## Picking a crystal from crystals of space group I4/mmm by its band gap

Among 13 crystals of space group I4/mmm, I wanted one with a band gap of 2.4 eV, to within 0.1 eV. The band gap was calculated with r2SCAN in GPAW for one candidate at a time.

The table below gives the formation energy of each candidate, taken from earlier calculations.

| candidate | formation energy (eV/atom) |
|---|---|
| Cs2AgAuBr6 | −1.1973 |
| BaCu2S2 | −1.1133 |
| Hf2N2O | −2.4066 |
| TiMn2Ga5 | −0.3179 |
| BaFe2As2 | −0.4139 |
| TaNb2N3 | −1.0793 |
| BaAu2S2 | −0.7619 |
| LaPd2As2 | −0.9888 |
| Bi2Cl5F | −1.2831 |
| Sb2TeS2 | −0.0185 |
| CaIr2As2 | −0.6266 |
| CdPb3Se2S2 | −0.6429 |
| BaAg2S2 | −1.0339 |

Earlier results for crystals of space group I4/mmm show that those with a higher formation energy mostly have a smaller band gap. I used this to guide the choice.

First candidate: TiMn2Ga5, with 0.0 eV.

Since the result is below the target, I picked Hf2N2O, with a lower formation energy of −2.4066 eV/atom. Its result is 2.4 eV.

That matches the target of 2.4 eV within the tolerance, so this crystal is the one, found after two runs.